I wanted to know at which biaxial strain in the (001) plane the strain normal to the plane of CdP2 (Pna2_1) would come to -2.17 %, within 0.20 %. This was worked out with PET-OMat-S calculations in UPET. Runs were possible only at the settings -2.4, -1.2, +1.2 and +2.4 %, so the calculations were limited to these values.

At -2.4 %, the first calculation gave 2.23 %. At this point the value was too high. From physics, a crystal that is stretched in a plane usually gets thinner across it. Following this, -1.2 % was run next and gave 1.11 %.

A linear estimate from the last two runs put the target at about +2.3 %. The closest setting available was +2.4 %, and the run there gave -2.20 %. This was within the tolerance of the target, so the search ended.